Task: find the share of Cd replaced by Zn at which the formation energy of MnCdTe2 (P312) reaches -0.19 eV/atom within 0.01 eV/atom, using SevenNet-l3i5 calculations in SevenNet 0.13.0. Runs are possible only at 0, 33.3, 66.7 and 100 %.

First, at 33.3 %, the result is -0.15 eV/atom.

Too high, and one run shows no direction, so a second run follows at 0 %: -0.19 eV/atom.

This lies within the tolerance. Done after two runs.